This section searches 13 films with (11-20) faces for one with a surface energy of 0.68 J/m², within 0.09 J/m², calculating one candidate at a time with PET-OMAD-S in UPET.

The table below lists the mean nearest-neighbour distance of each candidate, taken from earlier calculations.

```
candidate,crystal structure,film,mean nearest-neighbour distance (Å)
Nb2C(11-20),CdI2 type,4.7 Å,2.089
SiGe2Pb(11-20),R3m,10.4 Å,2.481
GaIn4As5(11-20),R3m,4.2 Å,2.544
Ga2SbAs(11-20),P3m1,6.2 Å,2.483
AlTlAsP(11-20),P3m1,6.2 Å,2.441
PdTeSe(11-20),P3m1,3.9 Å,2.519
GaCuO2(11-20),P6_3/mmc,7.6 Å,1.854
WP(11-20),WC type,9.6 Å,2.419
Al2SbAs(11-20),R3m,6.3 Å,2.500
ScGaN2(11-20),P3m1,8.5 Å,1.941
Al2GaP3(11-20),P3m1,3.8 Å,2.290
ZnSnTeSe(11-20),R3m,8.1 Å,2.554
Zn3HgS4(11-20),P3m1,7.7 Å,2.294
```

In earlier results for films with (11-20) faces, those with a larger mean nearest-neighbour distance were mostly the ones with a lower surface energy. This is used to pick the next candidate. The first candidate is GaCuO2(11-20), with a surface energy of 1.07 J/m². Too high. Moving to a larger mean nearest-neighbour distance, the next choice is ScGaN2(11-20) (1.941 Å), which yields 1.41 J/m². The result for ScGaN2(11-20) moved away from the target, against the rule of thumb, so the mean nearest-neighbour distance is not all that counts. The search continues. The next candidate, Nb2C(11-20), has a larger mean nearest-neighbour distance (2.089 Å), as the last result was too high. It gives 3.01 J/m². With Nb2C(11-20), the result moved away from the target, so factors other than the mean nearest-neighbour distance play a part. The search goes on. Since the result is too high, the next candidate has a larger mean nearest-neighbour distance. ZnSnTeSe(11-20), with 2.554 Å, gives 0.16 J/m². A straight line through the last two results puts the target at a mean nearest-neighbour distance of about 2.469 Å. Of the candidates left, SiGe2Pb(11-20) comes nearest (2.481 Å), and it gives 0.69 J/m². With this crystal found, the search is complete after five runs.